**Choice of pressure for a set maximum zone-centre phonon frequency without LO shift of NiSi (Pnma)**

Which pressure gives NiSi (Pnma) a maximum zone-centre phonon frequency without LO shift of 433.01 cm⁻¹? The tolerance is 2.00 cm⁻¹. Runs with PET-OMAD-S in UPET settle this. Only the settings 0, 5, 10, 15 and 20 GPa are available for runs.

At 15 GPa the result is 443.79 cm⁻¹. The result is too high. A second point is needed to find the direction. At 10 GPa the value is 432.93 cm⁻¹.

This lies within the tolerance, and the search ends. A value of exactly 433.01 cm⁻¹ is expected near 10.04 GPa, by interpolation between the runs.